## Which of the crystals of space group P4mm reaches the wanted volume per atom

Calculations with optB88-vdW in SIESTA 5.4.2 are used to find which of 13 crystals of space group P4mm has a volume per atom of 19.11 Å³. Candidates are taken one by one, and a deviation of up to 0.40 Å³ is accepted.

The mean atomic mass of every candidate is known beforehand:

```
candidate,mean atomic mass (u)
Ni3Pt2RuSi6,69.7
CaTi2SnO6,35.1
Ba2HfTiO6,59.7
LiScZn4Ge4,60.4
LiLaZn4Ge4,69.8
In4Ni3Sn,94.3
LuScI2O2,84.3
CoNiPd2Si4,55.4
Ni3Pt2MoSi6,69.2
ZnPbO2,76.1
Ni3PdPt2Si6,70.1
In4Au3Sn,146.1
TiCoCu2,58.5
```

Earlier results for crystals of space group P4mm show that those with a higher mean atomic mass mostly have a larger volume per atom. This guides the choice of the next candidate.

The first calculation, for CaTi2SnO6, gives 12.62 Å³.

Since the value is too low, ZnPbO2 is chosen next for its higher mean atomic mass, 76.1 u. It gives 16.27 Å³.

That is too low, so the next candidate has a higher mean atomic mass: In4Ni3Sn, with 94.3 u. It gives 19.03 Å³.

The result meets the target value 19.11 Å³. This crystal is the one sought, found after three runs.